The question is which of 8 films with (10-10) faces has an electron affinity of 4.8 eV, within 0.1 eV. It is answered by calculating the electron affinity of the candidates one by one, with rSCAN in VASP. A different method, PBEsol, had been used to relax the crystal structures before these calculations were made.

The table below gives the band gap for each candidate, as obtained in earlier calculations.

| candidate | crystal structure | film | band gap (eV) |
|---|---|---|---|
| CdSe(10-10) | wurtzite | 3.7 Å | 2.1 |
| Al3GaIn2N6(10-10) | – | 9 Å, In at the surface | 1.5 |
| Al5GaN6(10-10) | – | 9 Å, Al at the surface | 3.3 |
| AgCl(10-10) | wurtzite | 10.9 Å | 1.9 |
| AlN(10-10) | wurtzite | 10.8 Å | 3.1 |
| Sc2Al3GaN6(10-10) | – | 9 Å, Sc at the surface | 2.4 |
| GaAs(10-10) | wurtzite | 13.8 Å | 1.2 |
| YF3(10-10) | P-3m1 | 17.0 Å | 8.0 |

For films with (10-10) faces, the band gap and the electron affinity have mostly moved in opposite directions in earlier results: a larger band gap went with a smaller electron affinity. The next candidate is chosen on this basis.

The search is started with YF3(10-10). Its electron affinity comes out as 1.5 eV.

This result is too low, so a crystal with a smaller band gap is chosen next: AgCl(10-10), whose band gap is 1.9 eV. It gives 4.8 eV.

With this crystal the target is reached, so no further candidates need to be calculated.